At which strain along [010] under uniaxial stress does the density of PtSi (Pnma) reach 12.357 g/cm³, within 0.006 g/cm³? PBEsol calculations in GPAW answer this. The entries for this crystal cover -1, 0, +1 and +2 % and no other settings.

At 0 %, the starting point, the result is 12.396 g/cm³.

The value so far is too high. Since stretching a crystal usually lowers its density, the next run uses +2 %, which gives 12.320 g/cm³.

The last two results, joined by a straight line, point to about +1.0 %. At +1 %, the nearest setting, the result is 12.357 g/cm³.

The result meets the target of 12.357 g/cm³ within the tolerance. The search is complete.